Which pressure gives SiC (R3m) the wanted density?

For SiC (R3m), the task is to find the pressure at which the density comes to 3.18 g/cm³, give or take 0.01 g/cm³. The runs were done with PET-MAD-S 1.6 in UPET. Since the calculations can only be done at 0, 3, 6 and 9 GPa, the question really comes down to which of these settings gets closest.

The first run, at 9 GPa, gives 3.31 g/cm³. The current result is too high, and pressure raises the density. Putting those two together, the next setting to try was 3 GPa. It gave 3.21 g/cm³.

Drawing a straight line through the last two results puts the target at roughly 1.2 GPa. The closest setting I could use is 0 GPa, and it gives 3.14 g/cm³. Neither 0 GPa nor 3 GPa gives a value within the tolerance, although the target of 3.18 g/cm³ lies between their results and they are adjacent settings. The closest is 3 GPa, with 3.21 g/cm³. A linear estimate places the target at about 1.7 GPa.